Which share of Zn replaced by Al gives Zn2PdPt (Pmmm) a volume per atom of 13.906 Å³, within 0.020 Å³, is the question here, and calculations with PBEsol in VASP settle it. Runs are available at 0, 25, 50, 75 and 100 % and at no other settings.

A first run at 100 % returns 14.204 Å³. With the first run at the edge of the range and its value too high, every remaining candidate lies on one side. The search turns to 50 % and obtains 13.987 Å³. The two most recent runs define a straight line that meets the target at about 31 %. The run at 25 %, the nearest available setting, gives 13.914 Å³. This meets the target of 13.906 Å³ within the tolerance, so no further runs are needed.